Locating the biaxial strain in the (100) plane at which TaWSe4 (C2/m) attains a required density

The aim here is to find the biaxial strain in the (100) plane for which TaWSe4 (C2/m) has a density of 9.5 g/cm³, to within 0.1 g/cm³. Calculations were carried out with VASP 6.6.1 at the PBE+D3(BJ) level. Runs are available at -1.5, 0, +1.5 and +3 % and at no other settings.

The first run, at 0 %, gives 9.2 g/cm³. Because stretching a crystal usually lowers its density, a result that is too low points towards -1.5 %. The calculation at that setting gives 9.4 g/cm³. This lies within the tolerance, and the search ends here.